The search covers 14 crystals that contain niobium, with a target mean nearest-neighbour distance of 2.1905 Å and a tolerance of 0.0300 Å. Calculations are made with r2SCAN in the unnamed plane-wave code, one candidate at a time. The mean atomic mass, already known for each candidate, is listed below.

```json
[
  {"candidate": "Zr3Nb3C4", "structure": "P3m1", "mean atomic mass (u)": 60.0},
  {"candidate": "Hf3NbN4", "structure": "Pmmm", "mean atomic mass (u)": 85.6},
  {"candidate": "NbSbO4", "structure": "Cmmm", "mean atomic mass (u)": 46.4},
  {"candidate": "Ti3NbN4", "structure": "P4/mmm", "mean atomic mass (u)": 36.6},
  {"candidate": "NbSn3S8", "structure": "R-3m", "mean atomic mass (u)": 58.8},
  {"candidate": "ZrNbSn2O6", "structure": "R3m", "mean atomic mass (u)": 51.8},
  {"candidate": "NbWSi3Ge", "structure": "P4mm", "mean atomic mass (u)": 72.3},
  {"candidate": "TaNbO5", "structure": "Cm", "mean atomic mass (u)": 50.6},
  {"candidate": "Nb7Mo", "structure": "I4/mmm", "mean atomic mass (u)": 93.3},
  {"candidate": "TaNbSi", "structure": "Fmmm", "mean atomic mass (u)": 100.6},
  {"candidate": "Nb2GeSn", "structure": "P-6m2", "mean atomic mass (u)": 94.3},
  {"candidate": "TiNb2N3", "structure": "Cmcm", "mean atomic mass (u)": 45.9},
  {"candidate": "Nb7W", "structure": "I4/mmm", "mean atomic mass (u)": 104.3},
  {"candidate": "TaNbW2O8", "structure": "Pm", "mean atomic mass (u)": 64.1}
]
```

Among crystals that contain niobium, a higher mean atomic mass has mostly been found together with a larger mean nearest-neighbour distance in earlier calculations, and the search is guided accordingly. The search starts with NbWSi3Ge, for which 2.6315 Å is obtained. The result is too high. Ti3NbN4, whose mean atomic mass is lower at 36.6 u, follows and gives 2.1083 Å. A linear estimate from the last two results places the target near a mean atomic mass of 42.2 u. The closest remaining candidate, TiNb2N3 at 45.9 u, yields 2.1718 Å. The search among the crystals ends here, since this one fulfils the condition.